The question was which of 12 crystals of space group Pm-3m had a volume per atom of 20.26 Å³, within 0.80 Å³. The volume per atom was calculated for one candidate at a time with PBE+D3(BJ) in the unnamed code.

Below, the already known mean atomic mass is listed for every candidate.

```
candidate  mean atomic mass (u)
Pd3PbC                   107.69
Na3TeH                    39.52
As                        74.92
Sb                       121.76
Sr3SnO                    79.51
Ag                       107.87
Na3HSe                    29.79
P                         30.97
Br                        79.90
LaB6                      29.11
CaB6                      14.99
Ca                        40.08
```

For crystals of space group Pm-3m, earlier results indicated that the volume per atom was mostly larger where the mean atomic mass was higher. This rule guided the search. The search began with Ca, which gave 40.38 Å³. The result was too high, so a crystal with a lower mean atomic mass was taken next: CaB6, whose mean atomic mass is 14.99 u. It gave 9.97 Å³. A linear estimate from the last two results placed the target near a mean atomic mass of 23.48 u. The closest candidate left was LaB6, with 29.11 u, which gave 10.02 Å³. To raise the value, P was calculated next, its mean atomic mass being 30.97 u and thus higher. The result was 13.95 Å³. Too low. The search moved to a higher mean atomic mass and chose Na3TeH, at 39.52 u, which gave 20.01 Å³. This was the crystal sought, and the search ended after five runs.